### Finding the strain along [0001] under uniaxial stress that gives ZnTe (P6_3mc) a chosen uniaxial stress

The question: at which strain along [0001] under uniaxial stress does the uniaxial stress of ZnTe (P6_3mc) reach -0.553 GPa, within 0.060 GPa? Calculations with Stillinger-Weber in LAMMPS answer it. Runs are available only at -1, -0.5, +0.5 and +1 %.

At +0.5 %, the first run yields 0.306 GPa. So far the value is too high. We know that more stretching needs more tensile stress. The search therefore moves to -0.5 %. The result is -0.290 GPa. The last two runs define a straight line. That line hits the target at roughly -0.94 %. The run at -1 %, the nearest setting, gives -0.582 GPa. The target was -0.553 GPa. This result lies within the tolerance, so we stop after three runs.